### Finding the biaxial strain in the (0001) plane at which LiNbS3 (R3c) has the desired minimum direct gap

At what biaxial strain in the (0001) plane does the minimum direct gap of LiNbS3 (R3c) reach 0.988 eV, within 0.007 eV? This is determined by calculations with PBE in SIESTA. Structural relaxation had been carried out earlier with r2SCAN, not with the method of these calculations. Only the settings -4.5, -3, -1.5 and 0 % are available for runs.

The initial run at 0 % gives a value of 1.067 eV.

The first value, obtained at the extreme setting, exceeds the target. Only one side is left open, and the next run, with -3 %, gives 0.985 eV. This value meets the tolerance, and no further runs are needed.